The task is to find the share of Te replaced by S at which the bulk modulus of BeTe (zinc blende) reaches 62 GPa, within 2 GPa. This is determined by calculations with PET-OMAD-S in UPET 0.3.1. Permitted settings for the runs: 0, 25, 50, 75 and 100 %.

At 0 %, the calculated value is 58 GPa. Run 1 was made at an extreme setting. Its result falls short of the target, which leaves the settings on one side as the only candidates. 25 % follows and yields 63 GPa. This meets the target of 62 GPa within the tolerance, and the search stops here. Interpolated between the calculated settings, the point at which the value equals 62 GPa lies at about 20.0 %.